# Among crystals of four elements, a crystal with the wanted density

Goal: find, among 14 crystals of four elements, a crystal whose density is 6.261 g/cm³ give or take 0.200 g/cm³. Method: r2SCAN, code: VASP 6.6.1, one crystal per run.

The candidates and their known mean atomic mass are listed in the table below.

| candidate | mean atomic mass (u) |
|---|---|
| Ga4Sb2PN (R3m) | 70.92 |
| CaSn2PbO6 (P4/mmm) | 58.07 |
| NaLiGe4N6 (Cm) | 33.71 |
| Cu3Au3Sn5Sb (P3m1) | 124.74 |
| YSc4In3N8 (Pm) | 45.33 |
| AgSbTeSe (I-4m2) | 109.05 |
| TaNb3Si3Ge (Pm) | 77.07 |
| HfTiPb2O6 (R3m) | 73.68 |
| V2Mo2Si5Ge3 (Amm2) | 54.34 |
| ZnCdHgTe3 (P3m1) | 126.86 |
| KAgSnF6 (F-43m) | 42.19 |
| Ta2W3C2N3 (Amm2) | 97.95 |
| K2ZrMoO6 (P4/mmm) | 36.14 |
| ZnCdSn2As4 (I-4) | 89.36 |

Earlier results for crystals of four elements show that those with a higher mean atomic mass mostly have a higher density. We use this to guide the choice among the candidates.

1. We start with V2Mo2Si5Ge3, which gives 6.604 g/cm³.
2. Too high. The next candidate is YSc4In3N8, with a lower mean atomic mass of 45.33 u, and it gives 6.103 g/cm³.

This is within the tolerance, so the search ends with this crystal after two runs.